Which strain along [001] under uniaxial stress brings the volume per atom of GaNi2Bi (Pmc2_1) to 15.903 Å³ within 0.004 Å³? Runs with PBEsol in VASP answer this. Calculations exist for -2.4, -1.2, 0, +1.2 and +2.4 % and for no other settings.

Starting at 0 % yields 15.867 Å³.

Because stretching a crystal usually gives it more volume, a result that is too low calls for a move toward +2.4 %. That run gives 15.911 Å³.

Between 0 % and +2.4 % the value crosses the target. The next run, at +1.2 %, gives 15.889 Å³.

The search ends without a match. The target of 15.903 Å³ falls between the results for +1.2 % and +2.4 %, but both miss the tolerance. +2.4 % comes closest, at 15.911 Å³. Linear interpolation gives about +2.0 % for the target.